Among 9 point defects in crystals that contain tin, one with a maximum gap near the Fermi level of 1.221 eV (tolerance 0.040 eV) is sought. Each candidate is calculated in turn at the r2SCAN+D3(BJ)-ATM level in the unnamed plane-wave code.

Values of distance to the site's neighbours for each candidate, from earlier calculations, are listed below.

\begin{tabular}{lrrr}
\hline
candidate & crystal structure & defect & mean distance to neighbours (Å) \\
\hline
GeSnO4 & Cmmm & V-doped, cell of 24 atoms & 1.9428 \\
CdCu2SnSe4 & I-42m & Al-doped, cell of 32 atoms & 2.4029 \\
Ga4SnSb2Te & I-42m & Se-doped, cell of 32 atoms & 2.6069 \\
CdAg2SnSeS3 & Cm & Hg-doped, cell of 32 atoms & 2.6027 \\
Sn2O3 & – & Sb-doped, sheet, cell of 30 atoms & 2.1305 \\
SnO2 & rutile & 12.5\% Se & 2.4789 \\
HfSnS4 & P-3m1 & 25\% Al & 2.4527 \\
Cu2ZnSnS4 & I-4 & Cd-doped, cell of 32 atoms & 2.4935 \\
Cu2ZnSnSe4 & I-4 & Zr-doped, cell of 40 atoms & 2.5550 \\
\hline
\end{tabular}

Earlier results show that maximum gaps near the Fermi level of point defects in crystals that contain tin mostly fall as their distances to the site's neighbours rise. The choice of candidates follows this.

1. Starting with SnO2 with 12.5% Se, the result is 0.204 eV.
2. Too low. Moving to a smaller distance to the site's neighbours, the next run is Sb-doped Sn2O3 (distance to the site's neighbours 2.1305 Å), with a result of 1.253 eV.

This is the required crystal. The search is complete after two runs.